# The biaxial strain in the (0001) plane at which Al6P5N (P31m) reaches a given minimum direct gap

To find the biaxial strain in the (0001) plane at which Al6P5N (P31m) has a minimum direct gap of 1.585 eV (within 0.009 eV), calculations were run with PBEsol using VASP. Calculations exist at -1.2, 0, +1.2 and +2.4 %. Settings in between were not run.

The first run, at 0 %, gives 1.560 eV.

This is too low. With one run it is not yet clear which way to go, so a second run is made at -1.2 %. It gives 1.603 eV.

No setting meets the tolerance. The target of 1.585 eV lies between the results for -1.2 % and 0 %, which are neighbouring settings, but neither result is close enough. The closest is -1.2 %, with 1.603 eV. A straight line between the two results reaches 1.585 eV at about -0.7 %.